## Identifying a crystal with a specified band gap among crystals of space group C2/m

The question is which of 14 crystals of space group C2/m has a band gap within 0.10 eV of 3.62 eV. revTPSS calculations in VASP 6.6.1 are done for one candidate at a time. The crystal structures had been relaxed with PBEsol before these calculations. Each candidate is listed below with its known mean atomic mass.

<table>
<tr><th>candidate</th><th>mean atomic mass (u)</th></tr>
<tr><td>BaCa3O4</td><td>40.20</td></tr>
<tr><td>Zn5Ni4Pt</td><td>75.68</td></tr>
<tr><td>Cd3Os4Si3</td><td>118.24</td></tr>
<tr><td>CuH4Cl2O2</td><td>18.94</td></tr>
<tr><td>VMnInB2</td><td>48.46</td></tr>
<tr><td>CdN4</td><td>33.69</td></tr>
<tr><td>NbWMo2</td><td>117.16</td></tr>
<tr><td>Sc2Ti2Se7</td><td>67.13</td></tr>
<tr><td>Fe3Ni</td><td>56.56</td></tr>
<tr><td>Sc2Ti2O7</td><td>27.06</td></tr>
<tr><td>Lu2AlGaO6</td><td>54.26</td></tr>
<tr><td>HfSi3O8</td><td>32.56</td></tr>
<tr><td>Sc3InN4</td><td>38.21</td></tr>
<tr><td>Sc2Ti2S7</td><td>37.28</td></tr>
</table>

Among crystals of space group C2/m, a higher mean atomic mass has mostly gone together with a smaller band gap in earlier results, and the choice was made accordingly.

1. The first calculation is for Sc3InN4 and gives 0.70 eV.
2. The value is under the target. Next is Sc2Ti2O7, whose mean atomic mass is lower, at 27.06 u. The result is 3.85 eV.
3. A straight line through the last two results puts the target at a mean atomic mass of about 27.87 u. Of the candidates left, HfSi3O8 comes nearest, with 32.56 u, and it gives 3.58 eV.

This crystal is therefore the one that was looked for.